**Choosing one of the crystals that contain sulfur by its formation energy**

The question here was which of the 11 crystals that contain sulfur reaches a formation energy of -0.857 eV/atom to within 0.050 eV/atom. I used MACE-MPA-0+D3(BJ) in MACE 0.3.16 and calculated the candidates one after the other.

The following table shows the volume per atom of the candidates, as known from earlier calculations.

```
candidate           volume per atom (Å³)
Mg3SeS2 (P-3m1)                    17.94
Ga2GeS (I-42d)                     22.01
In2SeS (R3m)                       28.72
Zr5SeS9 (P3m1)                     22.35
AlGaS3 (Pmn2_1)                    22.58
GaS (P-6m2)                        22.06
Cs2Pt3Se2S2 (Fmm2)                 26.60
ZrHfVS6 (P3m1)                     20.06
GaInS2 (C2/m)                      24.76
As4Te4SeS (P2/m)                   26.48
Na2S (Pnma)                        20.39
```

My choice was guided by a trend in earlier results for crystals that contain sulfur: those with a larger volume per atom mostly also have a higher formation energy. The search started with ZrHfVS6, whose formation energy turned out to be -1.355 eV/atom. To bring the result up, I went to Zr5SeS9, which has a larger volume per atom (22.35 Å³). Its result was -1.606 eV/atom. Against my expectation, Zr5SeS9 moved the result away from the target. So other things besides the volume per atom must play a role, and I carried on. Since the result was below the target, I moved to a larger volume per atom and tried As4Te4SeS (26.48 Å³), which gave -0.056 eV/atom. From a linear estimate based on the last two results, the target should lie near a volume per atom of 24.35 Å³. The closest remaining candidate was GaInS2, at 24.76 Å³, which gave -0.655 eV/atom. Since the result was above the target, I moved to a smaller volume per atom and tried AlGaS3 (22.58 Å³), which gave -0.826 eV/atom. So this is the crystal I was searching for, and I stopped at this point.